For NbRh (Pmma), the Fermi velocity depends on the strain along [010] under uniaxial stress. The aim is to find the setting that gives 4.24 ×10⁵ m/s within a tolerance of 0.02 ×10⁵ m/s, and SCAN calculations in VASP are used for this. The geometries were taken from an earlier relaxation carried out with r2SCAN. It is assumed that runs are possible at -2, -1, 0, +1 and +2 % and at no other settings.

A starting value of 4.48 ×10⁵ m/s is obtained at -2 %.

The value from the first run, made at a limiting setting, is too high. The search is thus confined to one side, and -1 % is tried next, giving 4.36 ×10⁵ m/s.

If the last two points are joined by a straight line, the target is met at roughly 0.0 %. At 0 %, the nearest setting that can be used, the result is 4.23 ×10⁵ m/s.

This value is accepted, as it lies within the tolerance of the target.